For Al2CoCu (P4/mmm), the strain along [001] under uniaxial stress was sought at which the transverse strain equalled −0.635 % to within 0.100 %. All runs used PBE in VASP. Runs were possible only at -3, -1.5, +1.5 and +3 %.

Run one was done at −1.5 % and gave 0.594 %.

It was known that a crystal that is stretched in one direction usually shrinks across it. As the current value was too high, the search moved to +1.5 %, which gave −0.573 %.

That value lay within the tolerance, and the search was closed.